Locating the pressure at which AlRu (CsCl type) reaches a target density

Target: a density of 8.04 g/cm³ for AlRu (CsCl type), within 0.02 g/cm³. Variable: pressure. Method: PBE in CP2K. The available settings are limited to 0, 3, 6 and 12 GPa.

At 0 GPa the result is 7.82 g/cm³. Pressure raises the density. With the value too low, the next run uses 6 GPa and gives 8.04 g/cm³. The run at 6 GPa meets the target of 8.04 g/cm³ with 8.04 g/cm³, after two runs.